Question: at which strain along [100] under uniaxial stress does the density of Mn3Pt (P-4m2) reach 11.838 g/cm³, within 0.006 g/cm³? Calculations with PBEsol in VASP 6.6.1 are used to answer it. Only the following settings can be checked: -1.6, -0.8, 0, +0.8 and +1.6 %.

First, at 0 %: 11.875 g/cm³.

So far the value is too high, and stretching a crystal usually lowers its density. On that basis +1.6 % is next. Outcome: 11.791 g/cm³.

The next setting comes from a straight line through the last two runs, which hits the target at roughly +0.70 %. Nearest available is +0.8 %, with 11.838 g/cm³.

That is within tolerance of the target, so the search stops here.